### Setting the minimum direct gap of Ga3AlN4 (P3m1) through the biaxial strain in the (0001) plane

At which biaxial strain in the (0001) plane does the minimum direct gap of Ga3AlN4 (P3m1) reach 3.40 eV, within 0.02 eV? Answered by HSE06@PBE calculations in GPAW. Geometries come from an earlier relaxation with PBEsol. Runs are possible only at 0, +1, +2 and +3 %.

Beginning at 0 %: 3.65 eV. Too high at the first run, which used the outermost setting. The next run therefore uses +1 % and gives 3.56 eV. By a linear estimate the target lies at about +2.8 %. Next run at +3 %, the nearest setting: 3.21 eV. The last two points, joined by a straight line, give about +1.9 %. Closest available is +2 %, giving 3.39 eV. This lies within tolerance. No further runs are needed.